The aim is to find the biaxial strain in the (001) plane giving Co2CuS4 (spinel) a volume per atom of 15.41 Å³, accurate to 0.02 Å³. Each run is a PET-OMat-S calculation in UPET. The runs are restricted to -0.8, 0, +0.8 and +1.6 %. No other settings can be used.

At 0 %, the first value obtained is 15.16 Å³. The value so far is too low. Since stretching a crystal usually gives it more volume, the next run moves to +1.6 %, which gives 15.40 Å³. This meets the target of 15.41 Å³ within the tolerance, so no further runs are needed.